# Screening crystals of space group Pmmn by band gap

To find which of 11 crystals of space group Pmmn comes within 0.100 eV of a band gap of 1.938 eV, I ran r2SCAN+rVV10 in VASP for one candidate at a time. The structures used here were relaxed beforehand with r2SCAN.

For every candidate, the mean atomic mass is known in advance:

| candidate | mean atomic mass (u) |
|---|---|
| RbV2O5 | 33.4 |
| ScInN2 | 46.9 |
| ScGaN2 | 35.7 |
| Ag3Sn | 110.6 |
| Nb2O5 | 38.0 |
| TaNbP2 | 84.0 |
| MgCdO2 | 42.2 |
| RuC2 | 41.7 |
| ScAlN2 | 25.0 |
| OsB2 | 70.6 |
| CaMgO2 | 24.1 |

Earlier results for crystals of space group Pmmn point to a rule that holds for most of them: a higher mean atomic mass goes with a smaller band gap. The candidates were picked on that basis.

First candidate: MgCdO2, giving 1.618 eV.

The result is below the target, so I took ScGaN2, with a lower mean atomic mass of 35.7 u. It gives 1.880 eV.

This is the crystal I was looking for, so the search ends here.